## Selection among crystals that contain magnesium by volume per atom

Objective: identify which of 9 crystals that contain magnesium has a volume per atom of 22.24 Å³, within 0.60 Å³. The volume per atom is calculated with PBE in VASP 6.6.1, one candidate at a time.

The mean atomic mass of each candidate is already known and is listed below.

| candidate | structure | mean atomic mass (u) |
|---|---|---|
| MgCd2Te3 | P-3m1 | 105.3 |
| MgB2Te4 | Immm | 79.5 |
| Mg3Ga2GeSn2P8 | P1 | 48.1 |
| Mg6TiW | Amm2 | 47.2 |
| Ca9Mg2Si5 | P1 | 34.4 |
| MgS | P-1 | 28.2 |
| YMgC2N2 | C2/m | 27.5 |
| MgBeS3 | Cmcm | 25.9 |
| Mg2SiN2 | P4/mbm | 20.9 |

Earlier results for crystals that contain magnesium show that a higher mean atomic mass mostly goes with a larger volume per atom. This guides the choice among crystals that contain magnesium.

1. Candidate 1: MgS. Result: 24.07 Å³.
2. The result is above the target, so the next candidate has a lower mean atomic mass: Mg2SiN2, at 20.9 u. It gives 10.28 Å³.
3. From a straight line through the two latest results, the target corresponds to a mean atomic mass of about 27.2 u. The next candidate is YMgC2N2, at 27.5 u, with a result of 12.90 Å³.

Search closed without a match. The results so far and the search rule place the wanted crystal at a mean atomic mass between 27.5 u and 28.2 u. None of the untried candidates falls in that interval. Closest result: MgS, at 24.07 Å³.